We searched for the biaxial strain in the (0001) plane that brought the mean nearest-neighbour distance of InAlN2 (R3m) to 1.9572 Å, within 0.0010 Å, using PET-OMAD-S calculations performed with UPET. The grid of settings comprised -1, 0, +1 and +2 % only.

The search began at 0 %, where the value was 1.9535 Å. The value obtained so far was too low. Since stretching a crystal usually moves its atoms apart, the next run used +1 %, which gave 1.9600 Å. The settings 0 % and +1 % are neighbours, and the target of 1.9572 Å lay between their results. Neither result fell within the tolerance, so the search ended without a match. The closest was +1 % at 1.9600 Å. A linear estimate between the two put the target near +0.6 %.